### Locating a specified band gap among crystals of space group Pmm2 that contain oxygen

The task is to find which of 15 crystals of space group Pmm2 that contain oxygen has a band gap of 2.78 eV, within 0.10 eV. The band gap is calculated for one candidate at a time with PBE in ABINIT 10.8.3.

Earlier calculations give the formation energy of each candidate, listed below.

\begin{tabular}{lr}
\hline
candidate & formation energy (eV/atom) \\
\hline
BaSrZrSnO6 & -2.690 \\
AlRuBi2O6 & -1.359 \\
SrZr2PbO6 & -2.831 \\
TiRuBi2O6 & -1.396 \\
ZrTiPb2O6 & -2.360 \\
HfSi2Ge2Sn3O16 & -1.957 \\
Hf3Si2Ge2SnO16 & -2.417 \\
TiSnPb2O6 & -1.805 \\
SiGe3O8 & -1.817 \\
CsLiTa2O6 & -2.587 \\
SrTi2PbO6 & -2.718 \\
Zn2Cd2GeSnO8 & -1.338 \\
KLiTa2O6 & -2.649 \\
Sr2ZrTiO6 & -3.174 \\
HfTiPb2O6 & -2.395 \\
\hline
\end{tabular}

In crystals of space group Pmm2 that contain oxygen, the band gap is mostly smaller when the formation energy is higher, as earlier results show. The search uses this trend to pick candidates. First calculated is SiGe3O8. Its band gap comes out as 2.03 eV. The result lies below the target. Next is HfTiPb2O6, whose formation energy of -2.395 eV/atom is lower, and the calculation gives 2.43 eV. The linear estimate from the last two results is a formation energy of about -2.901 eV/atom. The closest remaining candidate is SrZr2PbO6, with -2.831 eV/atom. It gives 3.33 eV. From the last two results, a linear estimate puts the target at about -2.565 eV/atom in formation energy. Among those left, CsLiTa2O6 is nearest at -2.587 eV/atom, and its result is 2.81 eV. This crystal is the one that was looked for, and the search ends after four runs.